The question is which of 13 crystals of four elements has a Young's modulus of 76 GPa, within 8 GPa. We calculate the Young's modulus with PBEsol in VASP 6.6.1, one candidate at a time. We start from the mean nearest-neighbour distance of each candidate, which earlier calculations provide:

| candidate | structure | mean nearest-neighbour distance (Å) |
|---|---|---|
| HfTiPb2O6 | R3m | 2.0613 |
| BaCa2AsP | P4mm | 2.8427 |
| CaZnC2O6 | R-3 | 1.4808 |
| Ba2HfSe2S2 | I4/mmm | 2.7232 |
| LuAlNiRe | F-43m | 2.7153 |
| Tl2BiSbS4 | C2/m | 2.8570 |
| GaIn2SbP2 | P3m1 | 2.5071 |
| VCu3Se3S | R3m | 2.2748 |
| Ba2CoWO6 | Fm-3m | 2.1307 |
| CaSnPbCl6 | P312 | 2.7668 |
| YSc2InN4 | Cmmm | 2.2994 |
| Cs2NaYBr6 | Fm-3m | 3.0068 |
| TaAlCoCu | P4mm | 2.5048 |

Earlier results for crystals of four elements show that those with a larger mean nearest-neighbour distance mostly have a lower Young's modulus. We use this to guide the choice of candidates.

Our first calculation was for Ba2CoWO6. Its Young's modulus is 167 GPa. The result is above the target, which points to a crystal with a larger mean nearest-neighbour distance. Next is GaIn2SbP2 (2.5071 Å), giving 81 GPa. With this value inside the tolerance, the search is complete and this crystal is the answer.